### Finding the shear strain between [001] and [110] that gives BaTiO3 (cubic perovskite) its wanted band gap

For BaTiO3 (cubic perovskite), we search for the shear strain between [001] and [110] that yields a band gap of 1.801 eV within 0.006 eV, running PBE calculations in Quantum ESPRESSO. We restrict the runs to 0, +1.12, +2.25 and +3.38 %, and no intermediate settings are computed.

The search starts at +3.38 %, where the result is 1.720 eV. The initial run, at the extreme setting, undershoots. Since nothing lies further out, the search continues inward with +2.25 %, which returns 1.754 eV. A straight line through the last two runs reaches the target at about +0.7 %. The nearest available setting is +1.12 %, and it gives 1.787 eV. A further step in the same direction, to 0 %, follows and gives 1.817 eV. The search ends without a match. Settings 0 % and +1.12 % bracket the target of 1.801 eV, yet both miss it by more than the tolerance. The nearer result belongs to +1.12 %, at 1.787 eV, and a straight line through the two results crosses the target at about +0.6 %.